At what pressure does Si5Ge6Pb (P3m1) reach a volume per atom of 22.38 Å³, to within 0.02 Å³? I run r2SCAN calculations in GPAW to answer that. The available runs cover 0, 0.5, 1 and 1.5 GPa, with nothing in between.

At 0 GPa, the first run comes out at 22.83 Å³. So far the value comes out too high. I choose 0.5 GPa next because pressure lowers the volume per atom, and it gives 22.68 Å³. A straight line through the last two results points to about 1.50 GPa. I run 1.5 GPa, the closest setting available, and it gives 22.39 Å³. That is within the tolerance, and the search stops here.